**A search among crystals of space group R3 for a prescribed band gap**

Objective: one of 9 crystals of space group R3 with a band gap of 3.26 eV, to within 0.10 eV. Method: optB88-vdW in VASP 6.6.1, one candidate per run. From earlier calculations, the candidates have the following volumes per atom:

```
candidate  volume per atom (Å³)
Li2NbBiO6                 11.97
Li2NbSbO6                 11.39
NaLiNb2O6                 11.72
LiNb2AgO6                 11.95
SiGe                      20.08
Ru4Si3Ge                  13.83
Li2NbPO6                   9.62
TaWMoN3                   10.52
KLiNb2O6                  12.74
```

Previous results for crystals of space group R3 establish a tendency for the band gap to be smaller where the volume per atom is larger. The search makes use of this.

The first candidate, Ru4Si3Ge, gives a band gap of 0.15 eV. The last value lies below the target. Moving to a smaller volume per atom, Li2NbPO6 (9.62 Å³) is calculated, and 3.21 eV is obtained. The crystal therefore matches the target of 3.26 eV within tolerance, after two runs.